### Searching crystals that contain hafnium for a target formation energy

Which of 11 crystals that contain hafnium has a formation energy of -2.513 eV/atom, within 0.100 eV/atom? The formation energy is calculated with PBEsol in Quantum ESPRESSO 7.5 for one candidate at a time. The search can draw on the mean atomic mass of each candidate, already known and given in the table below.

| candidate | mean atomic mass (u) |
|---|---|
| HfHgO3 (R-3c) | 85.4 |
| HfTaC2 (P4/mmm) | 95.9 |
| ZrHfSiGeO8 (Pm) | 41.5 |
| HfTi3O8 (C2/m) | 37.5 |
| HfTi (C2) | 113.2 |
| Zr3HfO8 (C2/c) | 48.3 |
| HfTiMo2O8 (P2/m) | 45.5 |
| ZrHf3Si4Se4 (I4mm) | 87.9 |
| HfTiPb2O6 (P4mm) | 73.7 |
| Hf2SnO6 (Immm) | 63.5 |
| ZrHf2SiO8 (I-42m) | 50.4 |

The choice of candidates rests on earlier results for crystals that contain hafnium: in these, a higher mean atomic mass usually comes with a higher formation energy.

HfTaC2 is taken first, with a result of -0.877 eV/atom. The value exceeds the target, so the search moves to a lower mean atomic mass, taking Hf2SnO6 (63.5 u). Its result is -2.846 eV/atom. A straight line through the last two results puts the target at a mean atomic mass of about 69.0 u. Among the crystals left, HfTiPb2O6 comes nearest, with 73.7 u, and it gives -2.519 eV/atom. The value matches -2.513 eV/atom within the tolerance, so this is the crystal sought.